Finding the pressure at which Zr (hcp) reaches a set shortest interatomic distance

Using PBE in the unnamed plane-wave code, runs at several settings of pressure are made until the shortest interatomic distance of Zr (hcp) lies within 0.004 Å of 3.178 Å. The setting must be one of -2, -1, 0, 0.9, 2.1, 4.5, 9, 15, 22.5 and 30 GPa, as no other runs are possible.

To begin, 0 GPa is tried, giving 3.189 Å. So far the result is too high, and pressure usually brings the atoms closer together. This points to 15 GPa as the next setting. It gives 3.069 Å.

Drawing a straight line through the last two results puts the target at about 1.38 GPa, so 0.9 GPa is run next and gives 3.180 Å. That result is close enough to the target of 3.178 Å, and the search stops after three runs.